### Pressure and the minimum direct gap of HfSeS (P3m1)

For HfSeS (P3m1), the pressure is varied until the minimum direct gap lies within 0.003 eV of 1.571 eV. The minimum direct gap at each setting is calculated with optB88-vdW in Quantum ESPRESSO 7.5. The geometries come from a prior relaxation with PBE+D3(BJ). Runs are available only at 0, 0.5, 1 and 2 GPa.

The search starts at 2 GPa, where the value is 1.495 eV. A run at one limit of the range gave a value that is too low. The search can only move inward from there. Next comes 0.5 GPa, with a result of 1.572 eV. The value falls inside the tolerance, and the search ends here.